Which of 10 crystals of space group Imm2 has a maximum zone-centre phonon frequency without LO shift of 326 cm⁻¹, within 9 cm⁻¹? I calculate the maximum zone-centre phonon frequency without LO shift one candidate at a time with r2SCAN in the unnamed code. For each candidate, the volume per atom is already known from earlier calculations:

```
candidate,volume per atom (Å³)
Cu2SnTe3,28.706
Al2Ga3Sb5,29.096
AlGa2SbP2,23.025
Ga2InAs3,24.537
AlGaInAs3,24.595
AlGaInP3,22.074
Cd3Te2Se,32.993
In5Sb2As3,31.056
Ga2InP3,21.954
GaIn4As2P3,25.650
```

Guide for the choice: in earlier results for crystals of space group Imm2, crystals with a larger volume per atom have mostly had a lower maximum zone-centre phonon frequency without LO shift. Starting with AlGaInAs3, I obtain 365 cm⁻¹. Too high. I pick GaIn4As2P3, with a larger volume per atom of 25.650 Å³, and get 334 cm⁻¹. This crystal fits the requirement. Search complete.